Screening of crystals that contain magnesium for a target effective electron mass

Among 10 crystals that contain magnesium, one with an effective electron mass of 0.17 mₑ, within 0.01 mₑ, is sought. The effective electron mass is calculated for one candidate at a time at the LAK level with VASP. Earlier calculations provide the band gap of every candidate, and these values are collected below.

\begin{tabular}{lrr}
\hline
candidate & structure & band gap (eV) \\
\hline
MgZnSe2 & R3m & 2.540 \\
SrMgS2 & R-3m & 3.360 \\
Ba2MgTeO6 & Fm-3m & 2.968 \\
CaMg2BiP & P3m1 & 0.954 \\
Mg2TiGeO6 & R3 & 3.774 \\
Rb2CaMgF6 & Fm-3m & 7.866 \\
MgZn3Se4 & Pmm2 & 2.437 \\
MgSiN2 & I-42d & 4.463 \\
MgS & rock salt & 3.704 \\
MgO & P4\_2/mnm & 4.258 \\
\hline
\end{tabular}

Candidates are selected on the basis that, for crystals that contain magnesium, earlier results mostly link a larger band gap with a larger effective electron mass.

1. For Rb2CaMgF6, chosen as the starting candidate, the effective electron mass is found to be 0.48 mₑ.
2. A smaller band gap is sought next because the value is too high, and MgSiN2, with a band gap of 4.463 eV, gives 0.43 mₑ.
3. The value exceeds the target, so a candidate with a smaller band gap is chosen. For SrMgS2 (3.360 eV), 0.47 mₑ is obtained.
4. The value obtained for SrMgS2 does not follow the expected trend, suggesting that factors other than band gap play a role. Further candidates are calculated. A smaller band gap is sought next because the value is too high, and MgZn3Se4, with a band gap of 2.437 eV, gives 0.17 mₑ.

The target of 0.17 mₑ is thus met by this crystal, and no further candidates were examined.